This section determines the share of Se replaced by S that brings the density of CdSe (zinc blende) to 4.849 g/cm³ within 0.040 g/cm³. The calculations use PBEsol in the unnamed plane-wave code. We can run the calculation only at 0, 33.3, 66.7, 83.3 and 100 %.

The search opens with a run at 0 %. It yields 5.652 g/cm³.

An extreme setting starts the search, and its result exceeds the target. This leaves candidates on one side only. Among them, 66.7 % comes next and gives 5.155 g/cm³.

The last change points the right way without reaching the target, so we push on to 83.3 %. There we find 5.010 g/cm³.

The previous step moves toward the target but stops short of it. A run further on, at 100 %, returns 4.857 g/cm³.

The result is close enough to the target of 4.849 g/cm³, so no further run is needed.